For YAlSe3 (R32), the biaxial strain in the (0001) plane giving a density of 4.849 g/cm³, within 0.008 g/cm³, was sought. The runs used MACE-MPA-0 in MACE. Runs were available for -3, -2, -1 and 0 %, and only for these.

A first run was made at 0 %. It gave 4.695 g/cm³. -1 % was run next and gave 4.745 g/cm³. It lay on the side indicated by physics, since stretching a crystal usually lowers its density and the value so far had been too low. A linear estimate from the last two runs put the target at about -3.1 %. The run was made at -3 %, the closest setting available, and gave 4.854 g/cm³. With this the target of 4.849 g/cm³ was met within the tolerance, and the search stopped.